### Determination of the strain along [001] under uniaxial stress at which BeBrCl (Ima2) attains a target transverse strain

The question addressed was at which strain along [001] under uniaxial stress the transverse strain of BeBrCl (Ima2) attains -0.467 %, within 0.050 %. It was answered by PBE+D3(BJ) calculations performed with VASP 6.6.1. Runs are available at -2, -1, +1 and +2 % only.

At -1 %, a value of 0.288 % was obtained in the first run. So far the result is too high. It is known that a crystal that is stretched in one direction usually shrinks across it. Accordingly, +1 % is chosen as the next setting, and -0.258 % is obtained. A linear estimate from the two most recent runs gives about +1.8 %. Since +2 % is the nearest available setting, it was used. The result was -0.497 %. This lies within the tolerance, and the search is ended.